Let's find a crystal among 13 crystals of space group P-4m2 whose effective hole mass is 0.357 mₑ, within 0.060 mₑ. We run FLEUR with PBE on one candidate at a time. One thing to keep in mind is that the structures were relaxed with PBEsol before these calculations were done.

Here is the minimum direct gap for each candidate, known from earlier calculations:

| candidate | minimum direct gap (eV) |
|---|---|
| CsTiCuN2 | 1.0 |
| Si7Ge8Sn | 0.3 |
| AlInAs2 | 0.7 |
| ScAlN2 | 2.9 |
| NaCdCuTe2 | 0.4 |
| ScNbO4 | 2.2 |
| B2PN | 0.4 |
| ScTaO4 | 3.0 |
| ZnBeS2 | 3.2 |
| LuNbO4 | 2.0 |
| ZrHfN2F2 | 3.7 |
| MgHgS2 | 1.2 |
| CdHgS2 | 0.3 |

To choose the next candidate, we lean on earlier results for crystals of space group P-4m2, which show that those with a larger minimum direct gap mostly have a larger effective hole mass.

We start with NaCdCuTe2, and its effective hole mass comes out as 0.154 mₑ. As the result falls short of the target, AlInAs2, with a larger minimum direct gap of 0.7 eV, is calculated next and gives 0.121 mₑ. That went the wrong way: AlInAs2 took us away from the target. The minimum direct gap is only a rough guide. With the value below the target, MgHgS2 is tried next for its larger minimum direct gap of 1.2 eV. The result is 0.370 mₑ. This is the one, so we stop the search here.